Here the pressure is varied until the lattice parameter a of V2O3 (R-3m) lies within 0.0010 Å of 6.0341 Å. Every run uses PBEsol and the program GPAW 26.7.0. The settings at which a run can be made are 0, 2, 4 and 8 GPa, and none besides.

At 4 GPa the calculation gives 6.0436 Å. Since the result is too high and its trend is not yet known, a second calculation is carried out at 0 GPa, giving 6.0243 Å. Drawing a straight line through the two most recent results, we expect the target near 2.0 GPa. We therefore run at 2 GPa, the closest setting to hand, and obtain 6.0343 Å. This meets the target of 6.0341 Å within the tolerance, and the search ends after three runs.